### Searching elemental crystals for a target electron mean free path at 300 K

We want a crystal with an electron mean free path at 300 K of 8.05 nm, give or take 1.00 nm, from a set of 9 elemental crystals. Each candidate gets its own r2SCAN calculation in the unnamed code.

For reference, the table below gives the density of states at the Fermi level of the candidates, taken from earlier calculations.

| candidate | structure | DOS at the Fermi level (states/eV per atom) |
|---|---|---|
| Pd | fcc | 2.32 |
| Cu | fcc | 0.29 |
| Cu | P6_3/mmc | 0.29 |
| W | bcc | 0.35 |
| Pt | fcc | 1.94 |
| Ta | bcc | 1.21 |
| Au | P6_3/mmc | 0.28 |
| Ir | fcc | 0.90 |
| Mo | bcc | 0.54 |

For elemental crystals, the density of states at the Fermi level and the electron mean free path at 300 K have mostly moved in opposite directions in earlier results. So we pick candidates with that in mind.

First up is Cu (P6_3/mmc), with an electron mean free path at 300 K of 36.28 nm. That is above the target. A crystal with a higher density of states at the Fermi level should help, so Pt (1.94 states/eV per atom) is next, giving 5.05 nm. The value falls short, so we pick Ta, with a lower density of states at the Fermi level of 1.21 states/eV per atom. Its result is 3.34 nm. With Ta the result moved further from the target, so the density of states at the Fermi level is only a rough guide. We continue. Since the result is too low, we turn to Ir, which has a lower density of states at the Fermi level (0.90 states/eV per atom). It gives 8.52 nm. That fits the target of 8.05 nm. The crystal is found after four runs.